## Density of NbWAsP3 (Cm) as a function of biaxial strain in the (001) plane

At what biaxial strain in the (001) plane does the density of NbWAsP3 (Cm) come to 7.798 g/cm³, within 0.020 g/cm³? Calculations with PET-OMAD-S in UPET 0.3.1 answer this. The runs are restricted to -1.2, 0, +1.2 and +2.4 %.

The search starts at 0 %, with 7.913 g/cm³. It is known that stretching a crystal usually lowers its density. As the value obtained so far is too high, +1.2 % is chosen next and yields 7.798 g/cm³. This meets the target within the tolerance and concludes the search.